This section searches 10 crystals of space group Imm2 that contain oxygen for a band gap of 2.705 eV, within 0.100 eV. Calculations are done individually with VASP 6.6.1, using SCAN. Structures were taken from a prior relaxation with r2SCAN. Candidates and their known mean atomic masses:

| candidate | mean atomic mass (u) |
|---|---|
| Zr2SiGeO8 | 34.3 |
| AlGaCu2O4 | 36.0 |
| GaInCu2O4 | 47.0 |
| ZrTiSnPbO6 | 56.1 |
| ScGaCu2O4 | 38.2 |
| LaSc3O6 | 37.0 |
| Zn2CdO3 | 48.5 |
| Mg2SiH2O5 | 15.9 |
| ZrNbSnPbO6 | 60.6 |
| ZrHfTi2O8 | 41.1 |

Among crystals of space group Imm2 that contain oxygen, a higher mean atomic mass has mostly been found together with a smaller band gap in earlier results. This trend is used to select candidates. The first candidate is LaSc3O6. Its band gap comes out as 4.136 eV. The result exceeds the target. The next candidate has a higher mean atomic mass: Zn2CdO3 (48.5 u), which gives 0.484 eV. From a straight line through the two most recent results, the target lies at a mean atomic mass of about 41.5 u. The next run is therefore ZrHfTi2O8 (mean atomic mass 41.1 u), giving 2.695 eV. This is the required crystal. The search is complete after three runs.